**A worked search: the change in volume per atom of bismuth-doped crystals**

In this example we had 10 bismuth-doped crystals and wanted to find one with a change in volume per atom of 1.025 %, within 0.200 %. We calculated the change in volume per atom with MACE-MPA-0 in MACE, one candidate at a time.

The following table shows the distance to the site's neighbours for each candidate, taken from earlier calculations.

| candidate | crystal structure | defect | mean distance to neighbours (Å) |
|---|---|---|---|
| Hf2CN | P-3m1 | Bi-doped, cell of 36 atoms | 2.4742 |
| AlB2Sb2As | P3m1 | Bi-doped, cell of 24 atoms | 2.3887 |
| ZnSiN2 | Pna2_1 | Bi-doped, cell of 32 atoms | 2.1765 |
| GeSn3O8 | Pmmm | Bi-doped, cell of 24 atoms | 2.1950 |
| CoNi3Si8 | Pm-3m | Bi-doped, cell of 24 atoms | 2.5118 |
| Mg3ZnO4 | Cmmm | Bi-doped, cell of 48 atoms | 2.3343 |
| Si3Ge2Sn | P3m1 | Bi-doped, +1% biaxial strain in the (0001) plane, cell of 24 atoms | 2.6753 |
| SnP | P-3m1 | Bi-doped, cell of 36 atoms | 2.7480 |
| HfTiSi4 | F222 | Bi-doped, cell of 36 atoms | 2.9867 |
| Sb4Te4SeS | P1 | Bi-doped, cell of 30 atoms | 3.0523 |

Among bismuth-doped crystals, a larger distance to the site's neighbours had mostly gone together with a smaller change in volume per atom in earlier results. This pattern helped us decide which candidate to try.

We started with Bi-doped CoNi3Si8. Its change in volume per atom was 4.742 %. Since the value was too high, the next candidate needed a larger distance to the site's neighbours. We took Bi-doped Sb4Te4SeS (3.0523 Å), which gave −0.718 %. The result was below the target. We therefore picked Bi-doped SnP, with a smaller distance to the site's neighbours of 2.7480 Å, and got 0.924 %. That was close enough, and we had found the crystal we were after.